The aim was to find the strain along [100] under uniaxial stress that brings the volume per atom of Bi4AsIO4 (C2/m) to 19.60 Å³, within a tolerance of 0.02 Å³, on the basis of PBEsol calculations carried out in Quantum ESPRESSO 7.5. Runs can be carried out only at 0, +0.75, +1.5 and +2.25 %, with no intermediate settings.

A first calculation at 0 % gives a value of 19.57 Å³. It is known that stretching a crystal usually gives it more volume. As the value reached so far is too low, the search moves to the side this points to, where +0.75 % gives 19.65 Å³. Neither 0 % nor +0.75 %, which are adjacent among the available settings, brings the result within the tolerance, even though the target of 19.60 Å³ lies between their results. The closest is 0 %, with 19.57 Å³. On a straight line between the two results, the target would be reached at about +0.28 %.